Dependence of the volume per atom of InSb (I-4m2) on share of Sb replaced by P

At what share of Sb replaced by P does the volume per atom of InSb (I-4m2) reach 33.0 Å³ within 0.5 Å³? Runs with PBE in GPAW settle this. Calculations are available only at 0, 33.3, 66.7 and 100 %, so the answer must be chosen from these settings.

The first run, at 66.7 %, gives 29.4 Å³. The result lies below the target, but one run cannot tell which way the setting should move. A run at 33.3 % gives 32.7 Å³. The target of 33.0 Å³ is thereby reached within the tolerance, after two runs in total.